### Biaxial strain in the (001) plane needed for a target band gap of HfSi2GeO8 (I-4m2)

The question is at which biaxial strain in the (001) plane the band gap of HfSi2GeO8 (I-4m2) comes to 1.37 eV, within 0.01 eV. The runs use PBE in the unnamed code. The available settings are -1.6, -0.8, 0, +0.8 and +1.6 %. No other setting can be run.

Start at 0 %. The run gives 1.31 eV. The result lies below the target. A second run at +1.6 % is needed to find the direction. It gives 1.21 eV. A straight line through the last two runs reaches the target at about -0.96 %. The nearest available setting is -0.8 %. It gives 1.37 eV. This is within the tolerance. The search ends.